The question was at which pressure the lattice parameter a of NiAs (NiAs type) would reach 3.592 Å, within 0.004 Å, and we answered it with PET-MAD-S 1.6 calculations in UPET. Only the settings 0, 2.5, 5 and 10 GPa are admissible for the calculations.

At 0 GPa, the starting point, the calculation gave 3.610 Å.

Since pressure usually shortens the lattice parameters, and our value was too high, we went to 5 GPa next. It came out at 3.571 Å.

From the last two runs, a linear estimate gave about 2.3 GPa. We could not run exactly there, so we took 2.5 GPa and got 3.590 Å.

So we had hit the target within the tolerance and stopped.